**Which biaxial strain in the (10-10) plane gives BN (wurtzite) the shear modulus we want**

For BN (wurtzite), I searched for the biaxial strain in the (10-10) plane that gives a shear modulus of 419.03 GPa, within 2.00 GPa. The runs used PBEsol in Quantum ESPRESSO. At the moment the only settings I can compute are -3.6, -2.4, -1.2 and 0 %.

I started at 0 %. That gives 390.83 GPa. Since the first run already used a setting at the end of the range, there was nowhere to go but back. Its value had been too low. I moved to -2.4 %. That run gives 417.84 GPa. That is close enough to the target of 419.03 GPa, and I stopped there.